The aim was a minimum optical phonon frequency of 122 cm⁻¹ for WMo (Cmmm), within 2 cm⁻¹, by adjusting the biaxial strain in the (010) plane. All runs were PBE calculations in CP2K 2026.2. I should mention that I'm limited to -2, -1, 0, +1 and +2 %, and runs at any other setting aren't possible.

The first run, at 0 %, gave 139 cm⁻¹. Too high, then, though from one point there's no telling which way to go. I therefore did a second run at -2 %, which came out at 159 cm⁻¹. Drawing a straight line through the last two results gives about +1.7 % for the target. The closest setting I could use was +2 %, and there the result was 121 cm⁻¹. That falls within the tolerance, so no further runs were needed.